Dependence of the density of MgAuSb (half-Heusler) on biaxial strain in the (001) plane, with a search for a set value

The question addressed here is at which biaxial strain in the (001) plane the density of MgAuSb (half-Heusler) equals 8.441 g/cm³ to within 0.010 g/cm³. Calculations with TM in VASP are used to answer it. The available runs are restricted to the settings -2, -1, 0, +1 and +2 %.

The initial run is made at 0 % and gives 8.557 g/cm³.

As the current value is too high and stretching a crystal usually lowers its density, the search moves to +1 %. The result there is 8.505 g/cm³.

A linear estimate from the last two runs places the target near +2.2 %. The closest setting available, +2 %, yields 8.447 g/cm³.

The value is within the tolerance of the target, so the search stops here, after three runs in total.